Using PBE in CP2K, we searched for the pressure giving a lattice parameter c of 5.538 Å for InAgPCl (P-6m2), to within 0.009 Å. The search was limited to the settings for which runs were possible, namely 0, 2, 4 and 6 GPa.

At 0 GPa, the first result was 5.611 Å. 2 GPa came next and gave 5.541 Å. It was chosen because the value had been too high and pressure usually shortens the lattice parameters. The value was within the tolerance, which ended the search.